# A search among crystals that contain nickel for a chosen mean nearest-neighbour distance

The task here is to find, among 9 crystals that contain nickel, a crystal whose mean nearest-neighbour distance is 2.52 Å within 0.01 Å. Each candidate is calculated in turn with HSE06 in the unnamed plane-wave code. The mean atomic mass of each candidate is already known and is listed in the table below.

```
candidate   structure  mean atomic mass (u)
AlNi        CsCl type                 42.84
NiCu3          I4/mmm                 62.33
NiAuPdSn         P3m1                120.20
Hf2Ni          I4/mcm                138.56
NiCuAu2Sn4       C2/m                123.88
Fe2NiPt5       I4/mmm                143.22
NiCu2          I4/mmm                 61.93
ZrTiNi2Ge2      P-4m2                 66.96
Ni2B           I4/mcm                 42.73
```

We know from earlier results that, within crystals that contain nickel, a higher mean atomic mass usually comes with a larger mean nearest-neighbour distance, and we let this guide the choice. The search opens with ZrTiNi2Ge2, which gives 2.47 Å. To raise the value, the next candidate is NiAuPdSn, with a higher mean atomic mass, namely 120.20 u. Its result is 2.52 Å. This crystal therefore meets the target of 2.52 Å within the tolerance, and the search ends after two runs.